At which biaxial strain in the (0001) plane does Si2Ge5C (P3m1) reach a strain normal to the plane of −0.172 %, within 0.040 %? This is answered with LDA calculations in GPAW. Only the settings -1, -0.5, +0.5 and +1 % are available for calculation.

Run 1 is at +1 % and gives −0.373 %.

The last result was too low. The relevant physical fact is that a crystal that is stretched in a plane usually gets thinner across it. Accordingly, +0.5 % was chosen next. This run gave −0.189 %. This is within the tolerance. The search is complete.